**Search among crystals of space group C2/m for a target maximum atomic spin moment**

Using the unnamed code and PBE, the maximum atomic spin moment is calculated for candidates from a set of 9 crystals of space group C2/m, one at a time, until a value within 0.100 μB of 3.884 μB is found. Table: density of states at the Fermi level of each candidate, taken from earlier calculations.

| candidate | DOS at the Fermi level (states/eV per atom) |
|---|---|
| Cr2NiTe4 | 0.6 |
| Fe4Ni | 0.8 |
| Ni5Pt | 1.7 |
| Cd4Co3 | 0.6 |
| Mn3FeTe4 | 0.7 |
| Mn3NiTe4 | 0.5 |
| Al2Ga3Fe5 | 0.9 |
| Mn3CrTe4 | 0.5 |
| Mn5Al2Ga3 | 0.5 |

For crystals of space group C2/m, earlier results indicate that density of states at the Fermi level and maximum atomic spin moment mostly move in opposite directions: a higher density of states at the Fermi level goes with a smaller maximum atomic spin moment. This relation is used to select candidates.

Run 1, Ni5Pt: 0.734 μB.

Since the value falls short of the target, the search moves to a lower density of states at the Fermi level. Mn3FeTe4, at 0.7 states/eV per atom, gives 3.939 μB.

This crystal meets the criterion, which concludes the search.